For Co5Cu (P-3m1), I want the biaxial strain in the (0001) plane that puts the mean nearest-neighbour distance at 2.4723 Å, within 0.0010 Å. The runs use PBE in VASP. Only the settings -1.6, -0.8, 0, +0.8 and +1.6 % can be calculated here.

The run at 0 % comes first and gives 2.4678 Å. So far the result is too low, and stretching a crystal usually moves its atoms apart. I therefore tried +1.6 % next and got 2.4729 Å. It meets the target of 2.4723 Å within the tolerance, so I made no further runs. Between the runs, interpolation gives about +1.412 % for exactly 2.4723 Å.